# How the strain along [1-100] under uniaxial stress controls the minimum direct gap of Ga3InSe2S2 (P3m1)

The question here is at which strain along [1-100] under uniaxial stress the minimum direct gap of Ga3InSe2S2 (P3m1) reaches 2.258 eV, within 0.030 eV, and we answer it with PBE0@PBE calculations in GPAW. The geometries used here come from an earlier relaxation with PBE+D3(BJ). Keep in mind, though, that runs are possible at -3, -1.5, 0, +1.5 and +3 % and nowhere in between.

Our opening run at 0 % yields 2.394 eV. That is too high, and from a single run we can't tell which way to move, so the second run goes at +3 %. It gives 2.101 eV. Drawing a straight line through the last two points puts the target near +1.4 %, so we go to +1.5 %, the closest available setting, and get 2.253 eV. That is within the tolerance of the target, so the search stops here.

Below, the runs we just went through are gathered into a single table, kept in the order they were done.

```
strain (%)  minimum direct gap (eV)
0                             2.394
3                             2.101
1.5                           2.253
```